At which pressure does the band gap of SnPBr (P3m1) come to 0.291 eV, within 0.010 eV? This is answered with calculations in FLEUR MaX-R8.1, using LDA. The geometries come from an earlier relaxation with r2SCAN+rVV10, a separate method. We can run calculations at the following settings only: 0, 0.5, 1 and 2 GPa.

We begin with a run at 0 GPa. This gives 0.513 eV. With the starting setting at the edge of what is available and its result above the target, the search can only proceed in one direction. It moves to 1 GPa, where the calculation returns 0.385 eV. A straight line through the two latest runs suggests about 1.73 GPa. The run is made at 2 GPa, the closest available setting. It gives 0.289 eV. This is within the tolerance of the target. The search stops here.

The table below gives each run in turn. The sequence matches the order of the work.

```
pressure (GPa)  band gap (eV)
0                       0.513
1                       0.385
2                       0.289
```